Which of 10 crystals that contain magnesium has a minimum direct gap of 5.73 eV, within 0.10 eV, is determined with PBE in GPAW, the minimum direct gap being calculated for one candidate at a time. The mean nearest-neighbour distance of each candidate is known from earlier calculations and is listed below.

| candidate | structure | mean nearest-neighbour distance (Å) |
|---|---|---|
| MgZnCdTe3 | P3m1 | 2.75 |
| MgZnBr4 | Cmmm | 2.60 |
| CaMgNF | I-4m2 | 2.26 |
| Mg2SnO4 | spinel | 2.02 |
| MgCO3 | R-3c | 1.46 |
| LiMgP | P4/nmm | 2.52 |
| Mg2TiSnO6 | P4mm | 1.93 |
| Mg2ZnO3 | Immm | 2.12 |
| MgHfO3 | R3m | 2.01 |
| MgZn2TeSe2 | P3m1 | 2.53 |

It is known from earlier results for crystals that contain magnesium that the minimum direct gap is mostly smaller when the mean nearest-neighbour distance is larger. The search is directed accordingly. For Mg2TiSnO6, taken first, the minimum direct gap is found to be 2.68 eV. This is too low, so a crystal with a smaller mean nearest-neighbour distance is taken next: MgCO3, with 1.46 Å. It gives 5.67 eV. MgCO3 meets the target with 5.67 eV, after two runs.